This part searches for a value of the pressure that brings the lattice parameter a of CeO2 (fluorite) to 5.425 Å. Results within 0.003 Å count as a match. The method is SevenNet-l3i5, and the program is SevenNet 0.13.0. The set of possible settings is 0, 2, 4 and 6 GPa, and no others can be run.

The search begins at 0 GPa. Here the result is 5.465 Å. So far the result is too high. Since pressure usually shortens the lattice parameters, the next setting should be 2 GPa. The run with 2 GPa gives 5.444 Å. Following a straight line through the last two points, the target lies near 3.8 GPa. The next run is therefore at 4 GPa. It gives 5.424 Å. This value is close enough to 5.425 Å. No further runs are needed.